With HSE06 in VASP, the minimum direct gap of 16 crystals that contain sulfur is calculated in turn to find one within 0.090 eV of 1.524 eV. Earlier calculations supply the following values of formation energy:

```
candidate   structure  formation energy (eV/atom)
Mg2Zn2SeS3        R3m                      -1.217
MgHgS2           R-3m                      -0.828
CdZnS2          I-42d                      -0.836
HfS2           Pca2_1                      -1.590
Li2ScInS4      P222_1                      -1.408
GaInCu2S4       I-42m                      -0.669
ScInS2       P6_3/mmc                      -1.449
CaCu2S2         P-3m1                      -1.107
ScInS2           R-3m                      -1.441
CuSiPS            R3m                      -0.418
AgSbS            Pnma                      -0.149
ScCdPS            R3m                      -0.991
Al4CSN2         I-42m                      -0.966
ZnGa4As4S         R3m                      -0.547
RhSbS           P2_13                      -0.795
SnPb5S6          C2/m                      -0.513
```

Among crystals that contain sulfur, a higher formation energy mostly goes with lower values of minimum direct gap, according to earlier results. The search uses this.

Calculated first, SnPb5S6 gives 0.625 eV. The value is too low, so Al4CSN2 is tried next for its lower formation energy of -0.966 eV/atom. It gives 1.924 eV. Linear estimate from the last two results: a formation energy of about -0.827 eV/atom. Next is MgHgS2, nearest at -0.828 eV/atom, giving 3.091 eV. Against the rule of thumb, MgHgS2 moved the result away from the target. The formation energy alone does not decide, and the search continues. Since the value is above the target, ZnGa4As4S is chosen for its higher formation energy of -0.547 eV/atom. Its result is 1.488 eV. This crystal is the one looked for, found after four runs.